Tuning the maximum gap near the Fermi level of InGaZnO4 (R3m) through the share of O replaced by F

For InGaZnO4 (R3m), the share of O replaced by F is to be found at which the maximum gap near the Fermi level comes to 1.082 eV, with a tolerance of 0.007 eV. The runs are done with PBE in VASP. Runs may be carried out at 0, 3.57, 6.25 and 25 %, and at no other settings.

First, 3.57 % is tried. This gives 1.064 eV. This lies below the target. To see which way to go, a second run is made at 25 %, which gives 0.877 eV. The last two runs are joined by a straight line, which meets the target at about 1.5 %. The nearest setting, 0 %, gives 1.081 eV. This result is accepted, as it falls within the tolerance of the target. The search required three runs.